This search asks which pressure gives In (I4/mmm) a basal-plane product of resistivity and mean free path of 6.63 ×10⁻¹⁶ Ω m², to within 0.01 ×10⁻¹⁶ Ω m². Each step is an AM05 calculation in Elk. A prior relaxation with PBEsol fixes the crystal structures used here. We can compute the crystal only at 0, 0.5, 1 and 1.5 GPa.

The search opens at 1 GPa with a result of 6.53 ×10⁻¹⁶ Ω m². The value falls short, but a single point gives no direction. A second run at 0 GPa yields 6.67 ×10⁻¹⁶ Ω m².

A linear estimate from the last two results points to about 0.29 GPa. We run the closest setting, 0.5 GPa, and get 6.61 ×10⁻¹⁶ Ω m². No setting meets the target. The neighbours 0 GPa and 0.5 GPa bracket 6.63 ×10⁻¹⁶ Ω m², but both miss it by more than the tolerance allows. Of the two, 0.5 GPa comes closest with 6.61 ×10⁻¹⁶ Ω m², and a straight line between them crosses the target near 0.33 GPa.